A target Young's modulus among crystals that contain silver

The question is which of 11 crystals that contain silver has a Young's modulus of 67 GPa, within 3 GPa. The Young's modulus is calculated with PET-OMat-S in UPET, one candidate at a time.

The table below lists the formation energy of each candidate. These values come from earlier calculations.

```
candidate   structure  formation energy (eV/atom)
TiAlAg2          Cmcm                     -0.0906
CoCuAg           P3m1                      0.2792
InAgSe2        Pmn2_1                     -0.3731
AgAu3      Cu3Au type                     -0.0574
In3Ni2Ag         Cmmm                     -0.1027
Sr2Zn5Ag5        P6mm                     -0.2241
InAgSe2        P4/nmm                     -0.2935
InCuAgPd         P3m1                     -0.0025
LiAg2       CdI2 type                     -0.1276
NiAg2Pd          Pmmm                      0.1221
Cd3Cu7Ag2       P-4m2                      0.0722
```

For crystals that contain silver, earlier data link formation energy and Young's modulus. A higher formation energy mostly comes with a higher Young's modulus. The search follows this link. First, TiAlAg2 is calculated. It gives 108 GPa. The value exceeds the target. The search moves to a lower formation energy. InAgSe2 (Pmn2_1) has -0.3731 eV/atom and gives 33 GPa. The linear estimate for the formation energy is about -0.2450 eV/atom. Of the remaining crystals, Sr2Zn5Ag5 is closest, at -0.2241 eV/atom. The value is 65 GPa. The result is within the tolerance of the target. This crystal is the answer, found after three runs.